At what strain along [1-100] under uniaxial stress does the transverse speed of sound of HfSiC2 (P3m1) reach 2.827 km/s, within 0.005 km/s? Calculations with PBEsol in Quantum ESPRESSO were used to find out. Calculations are available only at the following settings: -2.4, -1.6, -0.8 and 0 %.

At 0 %, the starting point, the result is 2.888 km/s. The first run sat at one end of the available settings and its value came out too high. That leaves only the settings on one side, so the next run uses -1.6 %, which gives 2.830 km/s. That is close enough to the target of 2.827 km/s, and the search ends.